Determination of the biaxial strain in the (0001) plane at which TaNbC2 (R-3m) attains a prescribed volume per atom

This problem asks for the biaxial strain in the (0001) plane that brings the volume per atom of TaNbC2 (R-3m) to 11.73 Å³, within 0.03 Å³. Each run is a PBE calculation in SIESTA 5.4.2. Only the settings 0, +1.2, +2.4 and +3.6 % are available for the runs.

Starting at 0 %, the calculation gives 11.27 Å³.

With the value too low, the choice of the next setting follows from physics: stretching a crystal usually gives it more volume. The run at +1.2 % gives 11.44 Å³.

A linear estimate from the last two results places the target at about +3.2 %. The closest setting available, +3.6 %, gives 11.79 Å³.

Since the results at +1.2 % and +3.6 % enclose the target, +2.4 % is chosen next, between the two. The result is 11.62 Å³.

No available setting meets the target of 11.73 Å³. The neighbouring settings +2.4 % and +3.6 % bracket it, yet both results fall outside the tolerance. The nearest is +3.6 %, at 11.79 Å³, and linear interpolation between the two places the target at about +3.2 %.